Which strain along [001] under uniaxial stress gives CaO (rock salt) a density of 3.41 g/cm³, within 0.01 g/cm³? We find out by calculation with PBEsol in Quantum ESPRESSO 7.5. Only the settings -1.5, 0, +1.5 and +3 % are open to us.

The starting point is −1.5 %. There the value is 3.47 g/cm³.

At this point the value is too high. A known fact helps here: stretching a crystal usually lowers its density. It points the search toward +1.5 %. The value for +1.5 % is 3.41 g/cm³.

This meets the target. At +1.5 %, the value is 3.41 g/cm³. The search took two runs.